# Finding the strain along [100] under uniaxial stress that gives Ti2WMoSi4 (Pmm2) a chosen uniaxial stress

At what strain along [100] under uniaxial stress does Ti2WMoSi4 (Pmm2) reach a uniaxial stress of -0.694 GPa, to within 0.100 GPa? Calculations with PBEsol in VASP 6.6.1 answer this. Any answer must be taken from the settings that can actually be run, which are -1, -0.5, +0.5 and +1 %.

The search begins with a run at +1 %, giving 1.194 GPa.

So far the result is too high, and we know that more stretching needs more tensile stress. That points to -0.5 % as the next setting. It gives -0.666 GPa.

That is within the tolerance, and the search is complete.